**Searching among crystals of space group C2/m for a target band gap**

Calculations with rVV10 in VASP 6.6.1 are used to identify which of 10 crystals of space group C2/m has a band gap of 0.82 eV, to within 0.08 eV. They are done one candidate at a time. Before the present calculations, all structures were relaxed with PBE+D3(BJ). The following table gives the known mean atomic mass of every candidate.

| candidate | mean atomic mass (u) |
|---|---|
| SiSn3S8 | 53.39 |
| TaWSe4 | 113.45 |
| HfPtS4 | 83.64 |
| Sn2Pb2Se3S3 | 98.49 |
| MgCdI4 | 107.39 |
| MgZnH4O4 | 15.77 |
| GeSnSe4 | 84.54 |
| TlAuCl4 | 90.52 |
| ZrHfTe2Se2 | 113.81 |
| InAuCl4 | 75.60 |

For crystals of space group C2/m, earlier results indicate that a higher mean atomic mass mostly goes with a smaller band gap, and the choice of candidates is guided by this.

For TlAuCl4, taken first, the result is 0.00 eV.

This is too low, so a crystal with a lower mean atomic mass is chosen next: InAuCl4, with a mean atomic mass of 75.60 u. It gives 0.72 eV.

Too low. We move to a lower mean atomic mass and take SiSn3S8, whose mean atomic mass is 53.39 u. The result is 1.09 eV.

The search is therefore concluded without a crystal that meets the target of 0.82 eV. On the evidence collected and by the search rule, the mean atomic mass of the wanted crystal should lie between 53.39 u and 75.60 u. No candidate that has not yet been computed lies in this range. Of the crystals examined, InAuCl4 came closest, with 0.72 eV.